Among 12 silver-doped crystals, the goal is a change in volume per atom of -1.980 %, within 0.100 %. Candidates are calculated individually with PBE using VASP 6.6.1. Here is the distance to the site's neighbours for each candidate, taken from earlier calculations:

| candidate | crystal structure | defect | mean distance to neighbours (Å) |
|---|---|---|---|
| Cd2SeSO8 | Pm | Ag-doped, cell of 24 atoms | 2.4011 |
| SrAuSi3 | I4mm | Ag-doped, cell of 25 atoms | 2.5760 |
| SrCl2 | fluorite | Ag-doped, cell of 24 atoms | 2.9739 |
| AlCu | P4/mmm | Ag-doped, cell of 32 atoms | 2.7581 |
| In2FeS4 | spinel | Ag-doped, cell of 28 atoms | 2.5171 |
| NaFeO2 | C2/m | Ag-doped, cell of 32 atoms | 2.4512 |
| CoNi2RuSi8 | Cmmm | Ag-doped, cell of 24 atoms | 2.5448 |
| Zn3Cd3Se2S4 | P3m1 | Ag-doped, cell of 36 atoms | 2.5699 |
| LiPt7 | Fm-3m | Ag-doped, cell of 32 atoms | 2.7985 |
| PdIr2 | I4/mmm | Ag-doped, cell of 27 atoms | 2.7706 |
| MgF2 | rutile | Ag-doped, +1.5% biaxial strain in the (001) plane, cell of 24 atoms | 2.2214 |
| HfGeO4 | Cmmm | Ag-doped, cell of 24 atoms | 2.1307 |

To choose the next candidate, it helps that for silver-doped crystals a larger distance to the site's neighbours has mostly gone with a smaller change in volume per atom in earlier results.

The first candidate is Ag-doped AlCu, with a change in volume per atom of -0.340 %.

That is too high, so the next candidate should have a larger distance to the site's neighbours: Ag-doped LiPt7, with 2.7985 Å. It gives 0.444 %.

For Ag-doped LiPt7 the result moved away from the target, which shows that the distance to the site's neighbours alone is not a reliable guide. Since the result is too high, I moved to a crystal with a larger distance to the site's neighbours, namely Ag-doped SrCl2 (2.9739 Å), which gives -2.030 %.

That is within tolerance, so this crystal is the answer to the search.